Finding the biaxial strain in its plane that gives AuCl (single layer) a set electron affinity

The biaxial strain in its plane is sought at which the electron affinity of AuCl (single layer) comes to 3.425 eV (tolerance 0.004 eV). Method: PBE in CP2K 2026.2. Runs can be made at -1, -0.5, 0, +0.5 and +1 % only.

At -1 %: 3.503 eV. Since the first run, at an end setting, already gave a value that is too high, only one side is left. Next: 0 %, giving 3.461 eV. A straight line through the last two runs reaches the target near +0.86 %. The nearest available setting, +1 %, gives 3.422 eV. This matches 3.425 eV within the tolerance. The search ends after three runs.